The task is to find, among 12 crystals of two elements, a crystal with a product of resistivity and mean free path of 6.70 ×10⁻¹⁶ Ω m² to within 0.50 ×10⁻¹⁶ Ω m². Each candidate is calculated in turn with PBEsol in VASP. The table below gives the volume per atom of each candidate, taken from earlier calculations.

| candidate | structure | volume per atom (Å³) |
|---|---|---|
| NiRu | P4/mmm | 11.91 |
| Ni2Au | Immm | 12.62 |
| ZrTi | P-6m2 | 19.54 |
| NiRh2 | P-3m1 | 12.61 |
| NbC | rock salt | 11.00 |
| YZn5 | P6/mmm | 16.25 |
| NiTe2 | CdI2 type | 21.78 |
| Ni2Pt | I4/mmm | 12.08 |
| FeN | zinc blende | 9.18 |
| Cu3Pt2 | P-3m1 | 14.80 |
| Cu3Pt | Pmmm | 12.39 |
| MnPt3 | Cu3Au type | 14.51 |

Since earlier results for crystals of two elements show a larger volume per atom mostly accompanying a larger product of resistivity and mean free path, the search among them relied on this tendency.

Starting with Cu3Pt, the calculated product of resistivity and mean free path is 9.46 ×10⁻¹⁶ Ω m². To bring the result down, we choose a crystal with a smaller volume per atom, FeN at 9.18 Å³, which gives 7.03 ×10⁻¹⁶ Ω m². Its value matches the target of 6.70 ×10⁻¹⁶ Ω m² within the tolerance, so this crystal is the one the search was looking for.